At which share of Cd replaced by Zn does the formation energy of Cd2SnO4 (Pbam) reach -1.43 eV/atom, within 0.01 eV/atom? This is determined by calculations with PBEsol in VASP 6.6.1. No settings other than 0, 25, 50, 75 and 100 % were considered in the calculations.

The search is started at 75 %, where -1.50 eV/atom is obtained.
The result lies below the target. To find the direction, a second run is performed at 100 %, which yields -1.58 eV/atom.
A straight line through the last two runs reaches the target at about 53 %. The nearest available setting is 50 %, which gives -1.45 eV/atom.
The last step did not go far enough, although in the right direction. The next run is made at 25 %, yielding -1.43 eV/atom.
The target is met: 25 % gives -1.43 eV/atom, after four runs in total.